Lattice parameter c of Al4AsP3 (Pm) as a function of share of Al replaced by Ge

For Al4AsP3 (Pm), which share of Al replaced by Ge gives a lattice parameter c of 9.5317 Å, within 0.0020 Å? Each run is a PET-OMat-S+D3(BJ) calculation in UPET 0.3.1. Only the following settings are available: 0, 4.17, 6.25 and 12.5 %.

First run: 4.17 %, giving 9.5286 Å. A second run is needed to find the direction, since the value is too low. At 12.5 % it gives 9.5063 Å. The last change made things worse. Going the other way, the run at 0 % gives 9.5366 Å. No setting reaches 9.5317 Å within the tolerance. The two neighbouring settings 0 % and 4.17 % give results on either side of it. Of these, 4.17 % is closer, with 9.5286 Å. Drawing a straight line between the results gives roughly 2.6 %.